The aim is to find which of 11 crystals of space group P4_2/mnm has a density of 2.173 g/cm³, within 0.200 g/cm³. The density is calculated for one candidate at a time with r2SCAN in the unnamed code.

Each candidate's mean atomic mass is known in advance and is given in the following table.

| candidate | mean atomic mass (u) |
|---|---|
| TiO2 | 26.6 |
| ScN | 29.5 |
| GaN | 41.9 |
| WO2 | 71.9 |
| FeF2 | 31.3 |
| Li2TiF6 | 19.5 |
| HfO2 | 70.2 |
| CdSe | 95.7 |
| SnO2 | 50.2 |
| MgC2 | 16.1 |
| In2MoO6 | 46.8 |

The choice was guided by earlier results for crystals of space group P4_2/mnm, among which those with a higher mean atomic mass mostly also have a higher density.

We start with GaN, which gives a density of 5.845 g/cm³. This is too high, so a crystal with a lower mean atomic mass is next: MgC2, whose mean atomic mass is 16.1 u. It gives 2.099 g/cm³. This crystal meets the target within the tolerance, which ended the search after two runs.